Goal: find the biaxial strain in the (100) plane at which the density of SiGeSnN4 (Pm) reaches 5.20 g/cm³, within 0.01 g/cm³. Calculations with PET-OMAD-S+D3(BJ) in UPET answer this. The settings open to us are limited to -3.6, -2.4, -1.2 and 0 %.

Run one is at 0 % and gives 5.14 g/cm³. Stretching a crystal usually lowers its density. With the current value too low, that points to −2.4 %, which gives 5.28 g/cm³.

A linear estimate from the last two runs points to about −1.0 %. The closest available setting, −1.2 %, gives 5.21 g/cm³. This is within the tolerance, so the search ends.

Full run list, in order:

```
strain (%),density (g/cm³)
0,5.14
-2.4,5.28
-1.2,5.21
```